Finding the biaxial strain in the (001) plane that gives Ba2ScNbO6 (P4/mmm) a chosen mean nearest-neighbour distance

The target is a mean nearest-neighbour distance of 2.204 Å for Ba2ScNbO6 (P4/mmm), within 0.001 Å. The setting to vary is the biaxial strain in the (001) plane. Each run uses PBE in CP2K. Only the following settings can be computed: -1.6, -0.8, 0, +0.8 and +1.6 %.

At -0.8 %, the first run yields 2.188 Å.

The value so far is too low. We know that stretching a crystal usually moves its atoms apart. The next setting is therefore +0.8 %. It gives 2.204 Å.

That lies within the tolerance. The search took two runs.